## Control of the longitudinal speed of sound of GaAs (zinc blende) through the share of Ga replaced by Al

This section finds the share of Ga replaced by Al that gives GaAs (zinc blende) a longitudinal speed of sound of 5.3 km/s, within 0.1 km/s. All runs used PBEsol as implemented in GPAW 26.7.0. Only 0, 25, 50, 75 and 100 % are available as settings for the runs.

The first run, at 100 %, gives 5.8 km/s. An extreme setting was tried first. It gave a value that was too high, which left settings on one side only. The second run, with 50 %, gave 5.3 km/s. This meets the target within the tolerance. The search required two runs.